Search over biaxial strain in the (001) plane for a target maximum atomic spin moment of Fe2SeO (Cmmm)

It is to be determined at which biaxial strain in the (001) plane the maximum atomic spin moment of Fe2SeO (Cmmm) is 2.581 μB, with a tolerance of 0.009 μB. PBEsol calculations in the unnamed code are used for this. The runs are limited to -1, 0, +1 and +2 %, and no other settings can be calculated.

A first run was made at 0 %, giving 2.528 μB.

A second run at -1 % was needed, because the value was too low and one run alone gives no direction. It yielded 2.471 μB.

A straight line through the last two runs reaches the target at about +0.9 %. The nearest available setting, +1 %, was run next and gave 2.585 μB.

The value is accepted, since it falls within the tolerance of the target. The search ends after three runs.

The runs reported so far are collected in the following table, in the order in which they were made.

| strain (%) | max. spin moment of an atom (μB) |
|---|---|
| 0 | 2.528 |
| -1 | 2.471 |
| 1 | 2.585 |